From a set of 11 point defects in crystals that contain germanium, a crystal with a change in volume per atom of 1.6 % is sought, with a tolerance of 0.2 %. The change in volume per atom is computed for one candidate at a time using rigid-ion Morse in LAMMPS. Values of the distance to the site's neighbours from earlier calculations are available for each candidate and are shown in the table below.

| candidate | crystal structure | defect | mean distance to neighbours (Å) |
|---|---|---|---|
| MgZnGe2O6 | R3 | Si-doped, cell of 40 atoms | 1.84 |
| SiGeO4 | P-42_1m | Sn-doped, cell of 24 atoms | 2.00 |
| Mg2GeO4 | spinel | Sn-doped, cell of 56 atoms | 1.91 |
| Zn2GeSnO6 | R3 | Si-doped, cell of 40 atoms | 1.86 |
| GeSn3O8 | P2 | Ti-doped, cell of 24 atoms | 1.97 |
| Li2GeO3 | Cmc2_1 | Si-doped, cell of 36 atoms | 1.61 |
| CaGe2O5 | Pbam | Sn-doped, cell of 32 atoms | 2.01 |
| Sc2Ge2O7 | C2/m | Sn-doped, cell of 33 atoms | 1.91 |
| Mg4GeSnO8 | P3m1 | Zn-doped, cell of 28 atoms | 2.25 |
| ZrGeO4 | I4_1/a | Si-doped, cell of 24 atoms | 1.65 |
| Mg2GeSnO6 | R3 | Si-doped, cell of 40 atoms | 1.86 |

Earlier results for point defects in crystals that contain germanium show that those with a larger distance to the site's neighbours mostly have a larger change in volume per atom. This relation is used to guide the choice of candidates.

The search begins with Si-doped ZrGeO4. Its change in volume per atom is calculated to be -1.3 %.

Being below the target, this result points to a crystal with a larger distance to the site's neighbours. Sn-doped Mg2GeO4, whose distance to the site's neighbours is 1.91 Å, gives 1.5 %.

This crystal is therefore the one sought, and the search ends after two runs.